We want the electron affinity of Hf4Se3S5 (single layer) to come to 4.936 eV, within 0.010 eV, by changing the biaxial strain in its plane. Calculations with RPBE in VASP show when it does. The crystal structures were relaxed beforehand with another method, PBEsol. Keep in mind that runs can be done at -2.4, -1.2, 0, +1.2 and +2.4 % and nowhere in between.

The first run, at 0 %, gives 5.014 eV. Too high. To learn which way to move, we run a second time at −2.4 % and get 5.114 eV. A linear estimate from the last two runs points to about +1.9 %, so we run at +2.4 %, the closest setting, and get 4.917 eV. Now the target is enclosed by the runs at 0 % and +2.4 %. Between them we pick +1.2 %, which gives 4.965 eV. Neither +1.2 % nor +2.4 % lands within the tolerance, although their results lie on either side of 4.936 eV. Of the two, +2.4 % comes closest, with 4.917 eV. Linear interpolation suggests the target would be met at about +1.9 %.